Problem: at which biaxial strain in the (001) plane does the volume per atom of ZrTa2C3 (C2/m) reach 11.677 Å³, to within 0.020 Å³? We answer this with PBEsol calculations in GPAW. Keep in mind that calculations are available only at 0, +0.75, +1.5 and +2.25 %, so the answer has to be one of these settings.

The first run, at 0 %, gives 11.462 Å³. So far the result is too low. Recall that stretching a crystal usually gives it more volume. Following that, we try +1.5 % next and obtain 11.687 Å³. That is close enough to the target of 11.677 Å³, and the search ends after two runs.